The aim was to find, among 13 crystals that contain zirconium, a crystal whose minimum direct gap equals 1.0 eV to within 0.1 eV. Each candidate was calculated in turn using PBE in GPAW 26.7.0. The formation energy of each candidate, as obtained in earlier calculations, appears in the table below.

```
candidate      structure  formation energy (eV/atom)
BaSrZrSnO6           I-4                       -2.75
Sr2ZrSnO6           Pmm2                       -2.73
Zr2SnPb3O9          Amm2                       -2.12
ZrHfCd2O6             R3                       -2.43
ZrHfPb2O6            R3m                       -2.50
ZrO2            P4_2/mnm                       -3.41
Zr2HfGeO8          P-4m2                       -2.83
SrZrO3            I4/mcm                       -3.30
ZrTiS4              P2_1                       -1.33
ZrFe2PbO6             R3                       -1.78
Zr2HfTiO8          P-4m2                       -3.25
Zr2HfTiS8           C222                       -1.38
ZrPtGe      half-Heusler                       -1.00
```

The selection relied on a trend seen in earlier results for crystals that contain zirconium, in which a higher formation energy usually accompanies a smaller minimum direct gap.

We began with ZrTiS4, for which the minimum direct gap was calculated to be 0.7 eV.

To raise the value, a candidate with a lower formation energy was selected. Zr2HfTiS8, with -1.38 eV/atom, gave 0.2 eV.

Contrary to the rule of thumb, the value for Zr2HfTiS8 lies further from the target, so the formation energy is not all that matters. The search was continued. With the result below the target, the search moved to Zr2SnPb3O9, whose formation energy is lower at -2.12 eV/atom, and obtained 2.9 eV.

A linear estimate based on the two latest results puts the target near a formation energy of -1.60 eV/atom. The nearest remaining candidate is ZrFe2PbO6, with -1.78 eV/atom, which yielded 1.0 eV.

As the value lies within the tolerance, this is the crystal sought, found after four runs.